Which share of Se replaced by S brings the density of VCu3Se4 (P-43m) to 4.8 g/cm³, within 0.1 g/cm³? Calculations with AM05, done in VASP, settle this. Runs are possible only at 0, 25, 50, 75 and 100 %.

At 75 %, the first run gives 4.4 g/cm³. This is too low. The direction is not yet known, so a second run is made at 50 %. It gives 4.8 g/cm³. The target 4.8 g/cm³ is met within the tolerance. The search ends here.